Selecting from crystals that contain aluminium by Debye temperature

Among 12 crystals that contain aluminium, we look for a Debye temperature of 304 K, allowing a tolerance of 8 K. The Debye temperature is computed with PBEsol in VASP, one candidate at a time. Earlier calculations provide the volume per atom for every candidate. These values are collected below.

```
candidate      structure  volume per atom (Å³)
Sc2AlInN4             Cm                 10.86
Al2NiRh           P4/mmm                 12.48
TaAl3Ni2          P4/mmm                 13.22
Al4Sb3P             Amm2                 26.90
Al4SbAs2P            I-4                 23.71
TaAlPt      half-Heusler                 18.09
Al2Ni               Cmcm                 13.12
Al2Cu          CdI2 type                 14.37
Al4Sb3As              Cm                 27.62
AlIn3Sb2P2          Amm2                 28.36
AlCuRh              Pmmm                 15.71
Al2InAs3            Imm2                 24.51
```

The choice of the next candidate follows a tendency seen in earlier results for crystals that contain aluminium, where a larger volume per atom mostly goes with a lower Debye temperature.

1. The search begins with Al4SbAs2P. Its Debye temperature is 372 K.
2. The value exceeds the target, so we turn to a larger volume per atom and calculate Al4Sb3P (26.90 Å³), which yields 315 K.
3. The last two results define a straight line that reaches the target at a volume per atom of about 27.52 Å³. The nearest candidate still available is Al4Sb3As, with 27.62 Å³, and its result is 300 K.

The search thus ends with this crystal, which meets the target within the tolerance.